Which pressure gives W (bcc) the wanted Drude plasma energy

The Drude plasma energy of W (bcc) depends on the pressure. Which pressure gives 7.91 eV, within 0.01 eV? PBE calculations in FLEUR are used to find out. The crystal structures come from an earlier relaxation with PBEsol. Runs are available only at 0, 2, 4 and 6 GPa.

The first run is at 0 GPa. It gives 7.78 eV.

First run: extreme setting, value too low. Remaining settings lie on one side. Run at 2 GPa gives 7.85 eV.

A straight line through the last two runs reaches the target at about 3.7 GPa. The nearest setting available is 4 GPa. It gives 7.91 eV.

This is within the tolerance. The search ends.